**Adjusting share of Ag replaced by Na to obtain a given band gap for TaAg2SbO6 (R-3)**

I want to find the share of Ag replaced by Na at which TaAg2SbO6 (R-3) has a band gap of 1.849 eV, within 0.050 eV. For this, I run PBEsol calculations in SIESTA. The geometries had been relaxed with PBE before I ran these calculations. The set of settings I can compute is fixed to 0, 25, 50, 75 and 100 %, and no other setting can be checked.

At 50 %, the first calculation yields 1.690 eV. With the value below the target and only one run done, I probe at 100 %. The result is 2.502 eV. With the target between the values at 50 % and 100 %, the next run is at 75 %. It yields 1.835 eV. The target of 1.849 eV is reached at 75 %, with 1.835 eV. This concludes the search after three runs.